Heat capacity at 300 K across crystals of space group P2_13: searching for a target value

To find which of 10 crystals of space group P2_13 has a heat capacity at 300 K of 20.3 J/(K·mol of atoms) within 0.1 J/(K·mol of atoms), I calculated the heat capacity at 300 K for one candidate at a time with PBEsol in VASP. Previous calculations have already provided the mean nearest-neighbour distance of all candidates, as shown here:

| candidate | mean nearest-neighbour distance (Å) |
|---|---|
| CoSi | 2.30 |
| NiSbS | 2.40 |
| NiBiSe | 2.51 |
| OsSi | 2.38 |
| PdSi | 2.56 |
| AlPt | 2.60 |
| PdAsS | 2.36 |
| TiSO | 2.11 |
| PtBiSe | 2.65 |
| PdBiSe | 2.64 |

Earlier results for crystals of space group P2_13 show that those with a larger mean nearest-neighbour distance mostly have a higher heat capacity at 300 K. That is a useful guide when choosing the next candidate. The first candidate is PdAsS, and its heat capacity at 300 K comes out at 23.5 J/(K·mol of atoms). We are above the target, so I chose TiSO, which has a smaller mean nearest-neighbour distance (2.11 Å). The calculation gives 20.3 J/(K·mol of atoms). So this crystal is the one, found after two runs.